# Which of the crystals that contain sulfur meets the minimum direct gap target

Among 12 crystals that contain sulfur, one with a minimum direct gap of 3.1 eV, within 0.1 eV, is sought. Each candidate gets its own HSE06 calculation in VASP. Geometries come from an earlier relaxation with PBEsol.

Candidates with their known mean atomic mass:

```
candidate   structure  mean atomic mass (u)
ZnBe3Se2S2       P3m1                    39
Mg3ZnSe2S2       P3m1                    45
Cd2TeS         P6_3mc                    96
CsInP2S6         Imm2                    50
NaNbSO2        P4/mmm                    36
CdPbS2           P3m1                    96
ScAgS2            R3m                    54
Cd7HgTe2S6       P3m1                    90
Mg5SeS4           R3m                    33
Zr2HfGeS8        C222                    58
ZnSO4           F-43m                    27
Cd3SeS2          P3m1                    80
```

In crystals that contain sulfur, mean atomic mass is a useful guide, since earlier results mostly pair a higher mean atomic mass with a smaller minimum direct gap. Starting with Zr2HfGeS8: 1.3 eV. That is below the target, so the next candidate should have a lower mean atomic mass: Mg5SeS4, whose mean atomic mass is 33 u. It gives 3.8 eV. A straight line through the last two results puts the target at a mean atomic mass of about 40 u. Of those left, ZnBe3Se2S2 comes nearest (39 u) and gives 4.5 eV. For ZnBe3Se2S2 the value moved away from the target, against the rule of thumb. The mean atomic mass alone does not decide, and the search continues. Since the value is too high, CsInP2S6 is tried next for its higher mean atomic mass of 50 u. It gives 2.4 eV. Linear estimate from the last two results: a mean atomic mass of about 46 u. Next is Mg3ZnSe2S2 (45 u), the closest left, with 3.2 eV. This is the crystal sought, and the search ends.